### Finding the biaxial strain in the (001) plane that gives La3Tl (Cu3Au type) a chosen volume per atom

The aim is to find the biaxial strain in the (001) plane that gives La3Tl (Cu3Au type) a volume per atom of 32.854 Å³, to within 0.010 Å³. Runs with CHGNet 0.3.0 in the chgnet package settle the question. Runs are available only at the following settings: -2.4, -1.2, 0, +1.2 and +2.4 %.

The first run, at −2.4 %, gives 32.760 Å³.

At this point the value is too low. We know that stretching a crystal usually gives it more volume. Following that, the next choice is −1.2 %, and the result is 32.860 Å³.

That falls within the tolerance, which completes the search in two runs.